**Step by step: setting the volume per atom of BaZrO3 (cubic perovskite) with the pressure**

Here we search for the pressure that gives BaZrO3 (cubic perovskite) a volume per atom of 14.400 Å³, to within 0.040 Å³. The calculations are done with PBEsol, using CP2K. To answer this, we work with a short list of settings: 0, 3, 6 and 9 GPa. No other settings can be used for the runs.

Our first calculation is at 3 GPa, and the result is 14.648 Å³. The value so far is too high. We know that pressure lowers the volume per atom, so the next setting should lie on the side this points to. We try 6 GPa, which gives 14.406 Å³. This is within the tolerance, so we stop. In total the search needed two runs.